For MoSiC2 (P3m1), we look for the biaxial strain in the (10-10) plane that brings the volume per atom to 11.784 Å³, allowing a tolerance of 0.020 Å³. Each run is a PBEsol calculation in the unnamed code. We are restricted here to a fixed set of settings, namely 0, +1, +2 and +3 %.

The first run, at 0 %, gives 11.478 Å³.

The result is too low. Physics helps with the next choice here: stretching a crystal usually gives it more volume. Following this, we move to +2 %, which gives 11.778 Å³. That lies close enough to the target of 11.784 Å³, and the search is complete after two runs.